# Finding a crystal with a chosen formation energy among crystals that contain tantalum

Among 12 crystals that contain tantalum, which one reaches a formation energy of −0.70 eV/atom, within 0.10 eV/atom? We calculate the formation energy with PBE in the unnamed plane-wave code, candidate by candidate. The following table lists the mean nearest-neighbour distance of the candidates. All values come from earlier calculations.

\begin{tabular}{lrr}
\hline
candidate & structure & mean nearest-neighbour distance (Å) \\
\hline
Ta3Se4 & C2/m & 2.61 \\
KLiTa2O6 & R32 & 2.09 \\
TaNbSbAsO10 & Amm2 & 1.83 \\
SrCaTa2O6 & P4/mmm & 2.18 \\
TaGe2 & P6\_222 & 2.68 \\
Ta2N & P-31m & 2.16 \\
ZrTiTa2Si3Ge & Pm & 2.62 \\
TaNb2Sb3 & Cm & 2.80 \\
Y2TaSbO8 & Cm & 2.02 \\
Ta4Nb3C7 & R-3m & 2.23 \\
TaAlPb2O6 & Fm-3m & 2.13 \\
TaVSe5 & Pm & 2.46 \\
\hline
\end{tabular}

Earlier results for crystals that contain tantalum show a trend. Those with a larger mean nearest-neighbour distance mostly have a higher formation energy. We use this to guide the choice.

1. Starting with TaGe2, we obtain −0.22 eV/atom.
2. We are above the target. We pick a crystal with a smaller mean nearest-neighbour distance. That is Ta3Se4, with 2.61 Å, and it gives −0.64 eV/atom.

The target was −0.70 eV/atom. This crystal meets it, so the search stops here.